Which of 9 crystals that contain mercury has an effective electron mass of 0.12 mₑ, within 0.02 mₑ? To answer this, the effective electron mass is calculated candidate by candidate at the PW91 level using GPAW 26.7.0. Prior to these calculations, all structures were relaxed using PBE. Previously computed values of the minimum direct gap are collected for all candidates in the following table.

```
candidate           minimum direct gap (eV)
Zn2CdHgTe4 (Cm)                       0.319
Na2HgO2 (I4/mmm)                      1.875
Mg3CdHg2Te6 (Pm)                      0.474
HgPbS2 (P3m1)                         0.807
AgHgAsS3 (Cc)                         1.280
Zn3HgS4 (P3m1)                        0.775
Mg2Zn3Hg3S8 (P3m1)                    0.374
MgZn2Hg3S6 (P3m1)                     0.309
Zn5Hg3S8 (P3m1)                       0.498
```

In the case of crystals that contain mercury, earlier work shows that a larger minimum direct gap is largely associated with a larger effective electron mass, and the search is steered accordingly.

We begin with Zn5Hg3S8, for which the effective electron mass is 0.09 mₑ. With the value too low, a larger minimum direct gap is sought, and HgPbS2 (0.807 eV) is selected. It returns 0.18 mₑ. The result is above the target, so Zn3HgS4, with a smaller minimum direct gap of 0.775 eV, is calculated next and gives 0.12 mₑ. Agreement with 0.12 mₑ is achieved within the tolerance, identifying this crystal as the one sought.